At which biaxial strain in the (0001) plane does the density of Sc3In2N5 (R-3m) come to 5.83 g/cm³, within 0.01 g/cm³? Calculations with PBE, carried out in the unnamed code, are used to answer this. A run may be performed at each of the settings -1.5, -0.75, 0, +0.75 and +1.5 %, but at no other setting.

The first run, at 0 %, gives 5.97 g/cm³.

The current value is too high. It is known that stretching a crystal usually lowers its density, so the search continues with +0.75 %, which yields 5.90 g/cm³.

The straight line through the two most recent results meets the target at roughly +1.50 %. At +1.5 %, the nearest setting available, the result is 5.83 g/cm³.

The result agrees with the target of 5.83 g/cm³ within the tolerance, so the search is complete after three runs.